We looked for the pressure that brings the lattice parameter c of Sc3GaO6 (R3) to 14.283 Å (tolerance 0.040 Å), calculating with r2SCAN+D3(BJ)-ATM in the unnamed plane-wave code. Calculations can only be run at the following settings: 0, 5, 10 and 20 GPa.

Starting at 5 GPa, we obtain 14.485 Å.

The value so far is too high. Since pressure usually shortens the lattice parameters, the next run uses 10 GPa, which gives 14.284 Å.

That is within the tolerance of the target, so the search stops here.